Among 9 crystals that contain sulfur, the one with a band gap of 3.02 eV, within 0.10 eV, was sought. The band gap was calculated for one candidate at a time at the LDA level with Elk 10.4.9. All calculations were performed on geometries previously relaxed with PBE.

The table below summarizes the mean atomic mass of the candidates, which was known prior to the search.

| candidate | mean atomic mass (u) |
|---|---|
| Sc2CdS4 (I-4) | 47.22 |
| Sn2SeS (P4/mmm) | 87.11 |
| Cd2SeS (P3m1) | 83.96 |
| MgS (rock salt) | 28.18 |
| MgSnS2 (P4/mmm) | 51.78 |
| TaCu3S4 (P-43m) | 62.48 |
| CdSnSeS (P4/mmm) | 85.54 |
| Cu3AsS4 (P-43m) | 49.23 |
| SiS2 (I-42d) | 30.74 |

Candidates were selected with the help of earlier results for crystals that contain sulfur, which show that a higher mean atomic mass mostly coincides with a smaller band gap. Initially, CdSnSeS was calculated, and its band gap was found to be 0.00 eV. Since the value fell short of the target, SiS2, with a lower mean atomic mass of 30.74 u, was calculated next, yielding 3.09 eV. Since this result lies within the tolerance, the search was concluded with this crystal.